At which biaxial strain in the (001) plane does the volume per atom of HfTi2IrSi4 (Pm) come to 15.3 Å³, within 0.1 Å³? Calculations with r2SCAN, performed in VASP 6.6.1, are used to answer this. Calculations are available only at the following settings: -1.2, 0, +1.2 and +2.4 %.

The starting point is +1.2 %. The result there is 15.1 Å³. The value so far is too low. Since stretching a crystal usually gives it more volume, the next run uses +2.4 %, which gives 15.3 Å³. This satisfies the tolerance, and the search is concluded.